# Adjustment of the mean nearest-neighbour distance of ZnSnO3 (R-3) by variation of the thickness of a film with (0001) faces

It is to be determined at which thickness of a film with (0001) faces a mean nearest-neighbour distance of 1.953 Å ± 0.004 Å is obtained for ZnSnO3 (R-3). PBE calculations are run in Quantum ESPRESSO 7.5 for this. Only the settings 4.8, 9.5, 14.3 and 19.1 Å can be used for the runs.

A first run at 9.5 Å gives 1.999 Å. Too high a value is found, but one run does not show the direction. A second run at 19.1 Å gives 2.027 Å. Going this way led away from the target, so 4.8 Å is calculated instead, with 1.953 Å as the result. The result lies close enough to the target, and no further runs are needed. In total, three runs were made.